The question is which of 15 crystals of three elements has a minimum direct gap of 3.00 eV, within 0.10 eV. The minimum direct gap is calculated with optB88-vdW in VASP, for one candidate at a time. The geometry of each crystal was relaxed beforehand, using PBE.

The following table gives the mean atomic mass of every candidate. This property is known in advance.

```
candidate	mean atomic mass (u)
BaSnO3 (cubic perovskite)	60.81
Si3Ge3N8 (Pm)	29.59
GaInN2 (Pmc2_1)	53.14
Al5AgS8 (F-43m)	35.66
InBO3 (R-3c)	34.73
ZrGeO4 (P-4m2)	37.98
Al2CdTe4 (I-4)	96.68
SiGeO4 (I4_1md)	27.45
GaBO3 (R-3c)	25.71
ZnCdTe2 (P3m1)	108.25
ZrSi3O8 (P-4m2)	25.29
In2CdTe4 (I-4)	121.78
Ga2CdTe4 (I-4)	108.89
RbBiSe2 (R-3m)	113.10
AlBO3 (R-3c)	17.16
```

For crystals of three elements, a higher mean atomic mass mostly goes with a smaller minimum direct gap. The search uses this as a guide.

ZnCdTe2 is the first candidate. Its minimum direct gap is 0.53 eV. This falls short of the target. The next crystal, GaInN2, has a lower mean atomic mass of 53.14 u. Its result is 0.40 eV. The result for GaInN2 goes the wrong way. The mean atomic mass is therefore not the only factor. The search continues. Since the value is too low, AlBO3 is calculated next for its lower mean atomic mass of 17.16 u. The result is 6.05 eV. By a linear estimate, the target needs a mean atomic mass of about 36.58 u. Among the remaining crystals, Al5AgS8 is closest (35.66 u). It gives 1.40 eV. On a straight line through the last two points, the target lies at a mean atomic mass of about 29.29 u. Si3Ge3N8, with 29.59 u, is nearest among those left. Its result is 3.04 eV. This is the crystal that was looked for. The search ends here.